The aim of this search is a substitution energy of 0.98 eV within 0.10 eV among 10 point defects in crystals that contain aluminium. The substitution energy of each candidate was calculated individually with PBEsol in VASP. The table below gives the distance to the site's neighbours of every candidate, taken from earlier calculations.

| candidate | crystal structure | defect | mean distance to neighbours (Å) |
|---|---|---|---|
| Al6CoCu2Ag | P3m1 | Mg-doped, cell of 30 atoms | 2.7395 |
| Al4SbAs3 | Pmm2 | Se-doped, cell of 32 atoms | 2.5570 |
| LaYAl2O6 | R32 | Si-doped, cell of 40 atoms | 1.7996 |
| Al4BSbAs4 | Cm | Pb-doped, cell of 30 atoms | 2.7842 |
| GaAlAs2 | P3m1 | Mg-doped, cell of 32 atoms | 2.5381 |
| Al2Cu | P2/m | In-doped, cell of 36 atoms | 2.7896 |
| AlCuSe2 | I-42d | Te-doped, cell of 32 atoms | 2.5535 |
| AlGaInP3 | P3m1 | Zn-doped, cell of 24 atoms | 2.3641 |
| Al2AsPO8 | I-4 | Cd-doped, cell of 24 atoms | 2.1264 |
| Al3B5N8 | Cm | Zn-doped, cell of 32 atoms | 1.8957 |

In earlier results for point defects in crystals that contain aluminium, the ones whose distance to the site's neighbours is larger mostly have a substitution energy that is lower. This trend, which I apply only within point defects in crystals that contain aluminium, guided the choice.

Starting with Mg-doped Al6CoCu2Ag, I obtain 2.00 eV.

Since the result exceeds the target, the next candidate has a larger distance to the site's neighbours. I took In-doped Al2Cu (2.7896 Å) and obtained 0.94 eV.

With this result, the crystal meets the target value 0.98 eV, and no further candidates were needed.